A bulk modulus of 36.7 GPa, within 4.0 GPa, is the target. The 8 candidates are crystals of three elements, and each is calculated individually with PBE+D3(BJ) in SIESTA 5.4.2. For each candidate, the mean nearest-neighbour distance is available from earlier calculations. The table that follows gives these values.

| candidate | structure | mean nearest-neighbour distance (Å) |
|---|---|---|
| Al4Sb3As | P-43m | 2.57 |
| Mg3Ag2Te4 | P-43m | 2.81 |
| MgCdCl4 | C2/m | 2.55 |
| Mg6SiGe2 | Immm | 2.74 |
| Rb3BrCl2 | P-6m2 | 3.33 |
| Cd2TeSe | R3m | 2.68 |
| MgGeN2 | P3m1 | 1.90 |
| Zn3CdO4 | P-43m | 2.01 |

Among crystals of three elements, a larger mean nearest-neighbour distance mostly goes with a lower bulk modulus, as earlier results show. The search uses this to choose the next candidate. The search starts with Zn3CdO4, which gives 154.7 GPa. Since the result is too high, Rb3BrCl2 is chosen next for its larger mean nearest-neighbour distance of 3.33 Å. It yields 16.0 GPa. A result that is too low calls for a smaller mean nearest-neighbour distance. The candidate Mg3Ag2Te4 has 2.81 Å. It yields 41.8 GPa. The search closes here without a result. The rule that guided it, applied to the values obtained, calls for a mean nearest-neighbour distance from 2.81 Å to 3.33 Å. No untried candidate lies in that range. Of the crystals computed, Mg3Ag2Te4 came closest, with 41.8 GPa.